Among 12 crystals of space group R3m, one is sought with an elastic constant C11 of 52.1 GPa, within 10.0 GPa. Since each elastic constant C11 must be calculated with PET-OMAD-S in UPET 0.3.1, the candidates are taken one by one. Earlier calculations give the volume per atom for each candidate, as shown below.

\begin{tabular}{lr}
\hline
candidate & volume per atom (Å³) \\
\hline
Al3Ga2SbAs4 & 24.02 \\
Zn3BeCd3Se7 & 23.96 \\
GaB4P2N3 & 9.25 \\
ZrZnSb2 & 30.59 \\
SiSn2C5 & 12.22 \\
ZnHgS2 & 22.10 \\
Hf3VC2N2 & 11.03 \\
HfTiN2 & 13.08 \\
ZnHgAsBr & 26.82 \\
Mg2SeS & 24.28 \\
In7Sb5As2 & 32.74 \\
AlCdPS & 22.18 \\
\hline
\end{tabular}

Among crystals of space group R3m, a larger volume per atom has mostly been found together with a lower elastic constant C11 in earlier results. The search makes use of this.

For SiSn2C5, taken first, the result is 206.9 GPa. The value is above the target, which points to a larger volume per atom. Accordingly, ZnHgS2 (volume per atom 22.10 Å³) is calculated and gives 96.2 GPa. From the last two results, a linear estimate places the target near a volume per atom of 26.04 Å³. ZnHgAsBr, with 26.82 Å³, is the nearest candidate left and gives 66.9 GPa. A straight line through the last two results puts the target at a volume per atom of about 29.20 Å³. Of the remaining candidates, ZrZnSb2 comes nearest (30.59 Å³), and it gives 47.9 GPa. The result falls within the tolerance, and the search among the crystals stops here after four runs.